Matching a target refractive index among crystals with the zinc-blende structure

The aim is to find, among 9 crystals with the zinc-blende structure, one with a refractive index of 2.442, to within 0.030. Candidates are calculated one after another with PBE+D3(BJ), using VASP.

From previous calculations, the band gaps of the candidates are:

```
candidate,band gap (eV)
BP,1.2
GaP,1.6
GeC,1.6
BSb,0.7
ZnSe,1.3
SiC,1.4
BeSe,2.6
MgSe,2.7
GaN,1.7
```

To choose among the candidates, we use what earlier results show for crystals with the zinc-blende structure: a larger band gap mostly comes with a lower refractive index.

First calculated: BP, giving 3.030. Above the target. Next is BeSe, with a band gap of 2.6 eV, which is larger. The calculation gives 2.461. This crystal is the one that was looked for, so the search stops here.